The task is to bring the Grüneisen parameter of InI (Cmcm) to 2.050, within 0.010, by changing the pressure. Each run is a PET-OMAD-S calculation in UPET 0.3.1. Only a fixed set of settings can be used. These are 1, 2, 3 and 4 GPa.

The first run, at 2 GPa, gives 2.020. The result is too low, and one run cannot tell us which way to move. At 4 GPa we get 1.788. The last step went the wrong way. So we go to the other side, to 1 GPa. It gives 2.047. It is within the tolerance. So three runs were enough to reach the target.

The following table collects the runs described above. The first run made is at the top.

| pressure (GPa) | Grüneisen parameter at 300 K |
|---|---|
| 2 | 2.020 |
| 4 | 1.788 |
| 1 | 2.047 |